This search looked among 9 crystals of space group P6/mmm for one with a density of 7.687 g/cm³, within 0.100 g/cm³, calculating one candidate after another with PBE in VASP. The table below lists the known mean atomic mass of each candidate.

| candidate | mean atomic mass (u) |
|---|---|
| YZn5 | 69.30 |
| CaZn2 | 56.95 |
| RbNa3O2 | 31.07 |
| BaAsP | 81.08 |
| ScZn5 | 61.98 |
| PbC6 | 39.90 |
| FeGe | 64.24 |
| LaZn5 | 77.63 |
| LaCu3Sn2 | 94.49 |

The candidates were ordered using earlier results for crystals of space group P6/mmm: in those, a higher mean atomic mass mostly meant a higher density.

The search began with PbC6, which gave 3.850 g/cm³. The result was too low. Next came LaZn5, with a higher mean atomic mass of 77.63 u, which gave 6.977 g/cm³. A straight line through the last two results put the target at a mean atomic mass of about 86.20 u. Of the candidates left, BaAsP came nearest, at 81.08 u, and gave 4.920 g/cm³. Against the rule of thumb, BaAsP took the result further from the target. The mean atomic mass was clearly not the only factor, and the search continued. Since the value fell short of the target, LaCu3Sn2, with its higher mean atomic mass of 94.49 u, was taken next, giving 7.672 g/cm³. The crystal sought had been found, after four runs.